Among 10 crystals that contain boron, the task is to find one with a formation energy of -0.3475 eV/atom, within 0.0200 eV/atom. The formation energy is calculated with r2SCAN in VASP 6.6.1, one candidate at a time.

The following table gives the mean nearest-neighbour distance of the candidates, based on earlier calculations.

| candidate | mean nearest-neighbour distance (Å) |
|---|---|
| VCrB2 (P-1) | 1.972 |
| LaNi2B2C (I4/mmm) | 1.897 |
| InCu2BSe4 (I-4) | 2.241 |
| YB2 (P6/mmm) | 2.175 |
| LaYRu6B4 (P6/mmm) | 2.331 |
| B5SbAsP3 (R3m) | 1.999 |
| Mn4AlInB4 (Cmmm) | 2.063 |
| YB2C2 (P4/mbm) | 1.753 |
| Al2BAsP2 (I-4m2) | 2.236 |
| LaScB2O6 (R-3) | 1.561 |

For crystals that contain boron, earlier results indicate that the formation energy is mostly higher where the mean nearest-neighbour distance is larger. The choice of candidates follows this trend. First, YB2C2 is calculated, giving -0.5903 eV/atom. Since the value is too low, the next choice is LaNi2B2C, with a larger mean nearest-neighbour distance of 1.897 Å. The result is -0.5043 eV/atom. A linear estimate puts the target at a mean nearest-neighbour distance of about 2.160 Å. Of the remaining crystals, YB2 comes closest with 2.175 Å, and its calculation gives -0.6430 eV/atom. Contrary to the rule of thumb, YB2 moved the result further from the target. This shows that the mean nearest-neighbour distance is not all that matters. We continue. Since the value is too low, the next choice is InCu2BSe4, with a larger mean nearest-neighbour distance of 2.241 Å. The result is -0.3495 eV/atom. The result lies within the tolerance, which makes this the crystal the search set out to find.